# Volume per atom of In3AsP2 (I-4m2) as a function of biaxial strain in the (100) plane

Exercise: at which biaxial strain in the (100) plane does the volume per atom of In3AsP2 (I-4m2) reach 26.584 Å³, within 0.050 Å³? We answer this with PBEsol calculations in the unnamed plane-wave code. Consider only -1.6, -0.8, 0, +0.8 and +1.6 %, since runs at any other setting are not possible here.

The run at 0 % returns 26.285 Å³. The value so far is too low. Since stretching a crystal usually gives it more volume, the next setting is +1.6 %. It gives 26.844 Å³. The line through the two most recent results meets the target at roughly +0.86 %. Rounded to an available setting, this is +0.8 %, giving 26.560 Å³. The tolerance is satisfied, and the search is complete.